For 12 crystals of space group R-3m, the aim was to find one with a maximum zone-centre phonon frequency without LO shift of 333.26 cm⁻¹, within 20.00 cm⁻¹. The maximum zone-centre phonon frequency without LO shift was obtained one candidate at a time, with PBEsol in the unnamed code.

From earlier calculations, the following values of mean nearest-neighbour distance are available for the candidates:

\begin{tabular}{lr}
\hline
candidate & mean nearest-neighbour distance (Å) \\
\hline
Ag6Au7 & 2.75 \\
Ba3Ta2O8 & 2.02 \\
TiTaAl2Ru4 & 2.61 \\
Sr2N & 2.58 \\
CoPdO2 & 1.91 \\
Ga2CO & 2.13 \\
CuAuTe2 & 2.74 \\
Y4InN5 & 2.40 \\
Ir3Sn2S2 & 2.45 \\
Nb2AlN & 2.35 \\
BaCaO2 & 2.23 \\
MgCuO2 & 2.10 \\
\hline
\end{tabular}

Earlier results for crystals of space group R-3m show that those with a larger mean nearest-neighbour distance mostly have a lower maximum zone-centre phonon frequency without LO shift, and this was used to guide the choice of candidates. For CuAuTe2, the first candidate, the maximum zone-centre phonon frequency without LO shift came out as 146.36 cm⁻¹. Too low a result was obtained, and the next candidate, Ir3Sn2S2, was picked for its smaller mean nearest-neighbour distance of 2.45 Å. Its result is 440.28 cm⁻¹. A linear estimate from the last two results places the target at a mean nearest-neighbour distance of about 2.56 Å. The nearest remaining candidate is Sr2N, at 2.58 Å, which gave 359.04 cm⁻¹. A straight line through the last two results puts the target at a mean nearest-neighbour distance of about 2.62 Å. Of the candidates left, TiTaAl2Ru4 comes nearest (2.61 Å), and it gave 324.40 cm⁻¹. With this value the target of 333.26 cm⁻¹ is reached within the tolerance, and this crystal was taken as the answer after four runs.